The aim is to find the share of Te replaced by S at which CdTe (zinc blende) reaches a volume per atom of 27.5 Å³, to within 0.5 Å³. We use PET-MAD-S 1.6 calculations, run in UPET. The workflow supports runs at 0, 25, 50, 75 and 100 % and at no other settings.

Our first run is at 25 % and gives 32.6 Å³. The result is too high, and with just one run the direction is unclear. We therefore try 50 %, which gives 30.0 Å³. Drawing a straight line through the last two results puts the target at about 74 %. We run at 75 %, the closest setting available, and get 27.6 Å³. With that, the result is within the tolerance and the search is done.